Finding a crystal with a chosen effective electron mass among crystals that contain magnesium

Among 13 crystals that contain magnesium, I looked for one with an effective electron mass of 0.219 mₑ, within 0.020 mₑ. I calculated the effective electron mass with LDA in the unnamed code, one candidate at a time.

For reference, this table shows the minimum direct gap of each candidate from earlier calculations.

| candidate | structure | minimum direct gap (eV) |
|---|---|---|
| MgZn3Cd2Se6 | P31m | 1.0 |
| MgZn3Pb2Se6 | P31m | 0.5 |
| Mg3Pb5Te6Se2 | Cm | 0.7 |
| MgZn3Be2Se6 | P31m | 2.1 |
| MgHfAl2O6 | R32 | 3.9 |
| MgZn3Hg2Se6 | P31m | 0.5 |
| MgZrAl2O6 | R32 | 3.8 |
| Mg2HgSeS2 | Cm | 1.5 |
| Mg5CdTe6 | C2 | 1.1 |
| Mg2ZnCdO4 | P3m1 | 1.0 |
| MgAl2SnO6 | R32 | 1.7 |
| Mg8Te2Se3S3 | P3m1 | 1.3 |
| MgGeN2 | R3m | 0.4 |

I chose candidates using a trend from earlier results for crystals that contain magnesium. Within this group, a larger minimum direct gap is mostly accompanied by a larger effective electron mass.

The first candidate was MgGeN2. Its effective electron mass came out as 0.144 mₑ. To bring the value up, I turned to a crystal with a larger minimum direct gap. That was MgZn3Cd2Se6, at 1.0 eV, which gave 0.094 mₑ. Here MgZn3Cd2Se6 went the wrong way, contrary to the rule of thumb. Clearly more than the minimum direct gap matters, and I went on from there. To bring the value up, I turned to a crystal with a larger minimum direct gap. That was MgAl2SnO6, at 1.7 eV, which gave 0.335 mₑ. A linear estimate from the last two results points to a minimum direct gap of about 1.4 eV. Among those left, Mg8Te2Se3S3 with 1.3 eV comes closest, and its result was 0.215 mₑ. That matches the target of 0.219 mₑ within the tolerance, which makes this crystal the one sought. The search took four runs.